The aim was to find the pressure at which the band gap of PbTiO3 (cubic perovskite) reached 1.879 eV, within 0.005 eV. Calculations with MS2 in GPAW 26.7.0 were used to answer this. All structures used here had been relaxed beforehand with PBE. Only the settings 0, 4, 8, 12 and 16 GPa were available for the runs.

The search began at 4 GPa, which gave 1.853 eV. As the value fell short of the target and one run could not show the direction, a second run was made at 8 GPa. It returned 1.827 eV. A straight line through the last two runs reached the target at about 0.0 GPa. The nearest setting available was 0 GPa, which gave 1.879 eV. This met the tolerance, and no further runs were needed. In total, three runs were made.